We search among 11 crystals of space group Pn-3m for one with a band gap of 3.4 eV within 0.1 eV, computing one candidate after the other with r2SCAN in the unnamed code. Earlier calculations supply the formation energy for all candidates. We list them in the table below.

\begin{tabular}{lr}
\hline
candidate & formation energy (eV/atom) \\
\hline
Cu3As2 & 0.15 \\
Mg3ZnSi2 & -0.10 \\
Li2S & -1.16 \\
Zn3P2 & -0.08 \\
Zn3Sb2 & 0.11 \\
Ag2O & -0.15 \\
Mg3As2 & -0.62 \\
Mg3P2 & -0.63 \\
Ag2S & -0.08 \\
Cu2S & -0.14 \\
Mg3Sb2 & -0.39 \\
\hline
\end{tabular}

Earlier results for crystals of space group Pn-3m show that those with a higher formation energy mostly have a smaller band gap. We use this to guide the choice.

The first candidate is Mg3As2, and its band gap comes out as 1.2 eV. The value lies below the target, so the next candidate has a lower formation energy: Li2S at −1.16 eV/atom, giving 3.4 eV. The result satisfies the target 3.4 eV, so the search ends here. It takes two runs.